Finding the biaxial strain in the (001) plane at which GaAlP2 (P-4m2) attains a chosen mean nearest-neighbour distance

I sought the biaxial strain in the (001) plane at which the mean nearest-neighbour distance of GaAlP2 (P-4m2) reaches 2.369 Å within 0.002 Å, using PBEsol calculations in VASP. Calculations can be carried out only at the following settings: -2, -1, 0, +1 and +2 %.

The first run, at -1 %, gave 2.353 Å. The value obtained so far was too low. Since stretching a crystal usually moves its atoms apart, I chose 0 % as the next setting, which gave 2.361 Å. The last two runs, joined by a straight line, point to about +1.0 %. At +1 %, the closest available setting, I obtained 2.370 Å. This is close enough to 2.369 Å to fall within the tolerance, so no further runs were needed.